The task is to find which of 12 crystals of space group Pm that contain nitrogen has a mean nearest-neighbour distance of 1.818 Å, within 0.020 Å. The mean nearest-neighbour distance is calculated for one candidate at a time with r2SCAN in VASP.

The known mean atomic mass of the candidates is as follows.

| candidate | mean atomic mass (u) |
|---|---|
| Zr2As3S12N | 44.77 |
| Al4In6As2P7N | 58.88 |
| AlIn7AsN7 | 62.73 |
| Si3Ge2PbN8 | 39.20 |
| AlIn7Sb2N6 | 72.39 |
| Al3GaPN3 | 27.96 |
| Si3Sn3N8 | 39.46 |
| YScIn2N4 | 52.44 |
| SiGeSn4N8 | 49.12 |
| HfSi4GeN8 | 33.97 |
| SiC3N4 | 15.02 |
| TaNb3P2N2 | 68.70 |

The choice of candidate follows a trend from earlier results for crystals of space group Pm that contain nitrogen: where the mean atomic mass is higher, the mean nearest-neighbour distance is mostly larger as well.

First calculated is SiC3N4. Its mean nearest-neighbour distance comes out as 1.491 Å. The result lies below the target. Next is Si3Ge2PbN8, whose mean atomic mass of 39.20 u is higher, and the calculation gives 1.782 Å. From the last two results, a linear estimate puts the target at about 42.19 u in mean atomic mass. Among those left, Zr2As3S12N is nearest at 44.77 u, and its result is 2.102 Å. The linear estimate from the last two results is a mean atomic mass of about 39.83 u. The closest remaining candidate is Si3Sn3N8, with 39.46 u. It gives 1.813 Å. That is within the tolerance, which ends the search with this crystal.